Target minimum direct gap of W3MoO12 (Pmm2): search over biaxial strain in the (001) plane

Runs with PBEsol in VASP 6.6.1 determine at which biaxial strain in the (001) plane the minimum direct gap of W3MoO12 (Pmm2) comes to 0.184 eV, within 0.007 eV. Runs are possible only at the following settings: -4.5, -3, -1.5 and 0 %.

A first run at 0 % yields 0.328 eV. Run one, at the limit of the range, gave too high a value, which leaves the settings on one side. Of these, -3 % is next and yields 0.277 eV. Right direction, too short a step. The next run, at -4.5 %, gives 0.184 eV. That meets the target: -4.5 %, with 0.184 eV.

Each run described above appears in the following table, in chronological order.

\begin{tabular}{lr}
\hline
strain (\%) & minimum direct gap (eV) \\
\hline
0 & 0.328 \\
-3 & 0.277 \\
-4.5 & 0.184 \\
\hline
\end{tabular}